We look among 9 crystals of the Cu3Au type for one with a product of resistivity and mean free path of 4.4 ×10⁻¹⁶ Ω m², within 0.4 ×10⁻¹⁶ Ω m². The candidates are calculated one after the other with PBE, using VASP 6.6.1. Previous calculations provide the volume per atom of each candidate, and the table below gathers them together.

| candidate | volume per atom (Å³) |
|---|---|
| Au3Pd | 17.2 |
| VZn3 | 14.0 |
| IrRu3 | 14.0 |
| FePt3 | 14.9 |
| Ag3Ge | 17.9 |
| AuPd3 | 15.9 |
| PdIr3 | 14.7 |
| ScAl3 | 17.3 |
| Ca3Ag | 32.4 |

Earlier results for crystals of the Cu3Au type show that those with a larger volume per atom mostly have a larger product of resistivity and mean free path. This guides the choice of the next candidate.

The search begins with ScAl3, for which the calculation gives 13.3 ×10⁻¹⁶ Ω m². That is too high, so the next candidate is a crystal with a smaller volume per atom: IrRu3, whose volume per atom is 14.0 Å³. It gives 4.2 ×10⁻¹⁶ Ω m². Since this agrees with 4.4 ×10⁻¹⁶ Ω m², the crystal sought has been found, after two runs.